Target electron affinity among sheets that contain selenium

Candidates are taken from 10 sheets that contain selenium and calculated one by one with GPAW at the r2SCAN level, until one has an electron affinity within 0.1 eV of 5.1 eV. Structure relaxation was carried out with PBE+D3(BJ) prior to the calculations reported here. For each candidate, the band gap from earlier calculations is listed below.

```
candidate                     form  band gap (eV)
PtSnSe2S2             single layer          1.442
Al2SeS                    3 layers          1.805
SnSe2      turned 180°, Se over Se          0.891
HfSe2                     3 layers          0.724
Bi2Te2Se   turned 180°, Te over Te          0.975
Hf2TiSe6              single layer          0.319
GaSe          parallel, Se over Ga          1.995
HfSnSe4               single layer          0.902
MoSeS                     2 layers          0.947
WSe2                  single layer          1.791
```

For sheets that contain selenium, earlier results indicate that the electron affinity is mostly smaller where the band gap is larger. Candidates are selected accordingly.

The first candidate is GaSe. Its electron affinity is 3.8 eV. The result falls short of the target. The next choice, Bi2Te2Se, has a smaller band gap of 0.975 eV and gives 4.4 eV. Too low. Next candidate with a smaller band gap: Hf2TiSe6 (0.319 eV), result 5.3 eV. Too high. Next candidate with a larger band gap: HfSe2 (0.724 eV), result 5.1 eV. With 5.1 eV, HfSe2 meets the target of 5.1 eV after four runs.